Here we search for the share of Cl replaced by Br that gives LiH2ClO (Cmcm) a density of 2.13 g/cm³, within 0.05 g/cm³, using PBEsol in VASP. The choice is limited to 0, 25, 50, 75 and 100 %, the only settings at which runs can be made.

The search begins at 50 %, which gives 2.39 g/cm³. That is too high, and one run does not show which way to go, so we try 100 %. It gives 2.85 g/cm³. A linear estimate from the last two runs points to about 22 %, so we run at 25 %, the closest setting, and get 2.14 g/cm³. That is close enough to the target of 2.13 g/cm³, and we are done after three runs.